## Finding a target effective hole mass among crystals with the rock-salt structure

Which of 10 crystals with the rock-salt structure has an effective hole mass of 0.809 mₑ, within 0.020 mₑ? The effective hole mass is calculated for one candidate at a time, with LDA in VASP. Earlier calculations give the band gap of each candidate. The table lists them.

```
candidate  band gap (eV)
CaSe                1.70
SrS                 2.12
MgS                 2.67
SrTe                1.41
AgCl                0.64
LiCl                6.51
CaO                 3.42
SrO                 3.07
KH                  3.03
SrSe                1.88
```

For crystals with the rock-salt structure, earlier results help. When the band gap is larger, the effective hole mass is mostly larger as well. The choice follows this trend.

Candidate one is CaSe. Its calculated effective hole mass is 0.357 mₑ. That is too low. So a crystal with a larger band gap comes next: CaO, whose band gap is 3.42 eV. It gives 0.797 mₑ. Close enough. This is the crystal with a result near 0.809 mₑ, and no more candidates are needed.